Which of the crystals that contain oxygen has the wanted shear modulus?

Among 15 crystals that contain oxygen, we look for one with a shear modulus of 51 GPa, within 3 GPa. We calculate candidates one by one with MACE-MPA-0 in MACE. We already know the formation energy of each candidate from previous calculations. The values are as follows.

```
candidate           structure  formation energy (eV/atom)
Na8TiSn3O12                C2                     -2.0216
Ba2LaAg5O6               C2/m                     -1.4447
Li2BiAsO6                  R3                     -1.5196
Na6Te5O                  P31m                     -0.8311
Zr4Al2CO                 P312                     -1.0626
ScInCdO4                  R3m                     -2.2135
La2MgZrO6              P2_1/c                     -3.4503
ZnCu2SnO4                 I-4                     -1.0582
La2GaInO6                  R3                     -2.6237
Hf3NbO8                  C2/m                     -3.4172
TaNbIn2O8                  P2                     -2.4360
Ta2Cd2O7                Fd-3m                     -2.4188
PbZrO3       cubic perovskite                     -2.5386
MgTaO3       cubic perovskite                     -2.3862
Ti2SiGeO8                  C2                     -2.7630
```

The choice follows a trend seen in earlier results for crystals that contain oxygen. Those with a higher formation energy mostly have a lower shear modulus.

First we calculate Ba2LaAg5O6, which gives a shear modulus of 20 GPa.

We need a higher value, so we choose Ta2Cd2O7, with a lower formation energy of -2.4188 eV/atom. Its result is 84 GPa.

Joining the last two results with a straight line, we expect the target near a formation energy of -1.9165 eV/atom. The nearest candidate left is Na8TiSn3O12, with -2.0216 eV/atom. It yields 52 GPa.

The result lies within the tolerance of the target, which makes this the crystal we seek.